At which share of Hf replaced by Zr does the volume per atom of SrHfO3 (I4/mcm) reach 14.04 Å³, within 0.02 Å³? Calculations with MACE-MPA-0+D3(BJ) in MACE 0.3.16 answer this. Runs can be made at 0, 25, 50, 75 and 100 % only.

At 0 %, the first result is 13.70 Å³. A result that is too low at an extreme setting leaves settings on one side only. The search therefore continued with 50 %. This run gave 13.93 Å³. A linear estimate from the last two runs puts the target near 74 %. The closest setting is 75 %, which gives 14.04 Å³. This is close enough to the target. The search took three runs in all.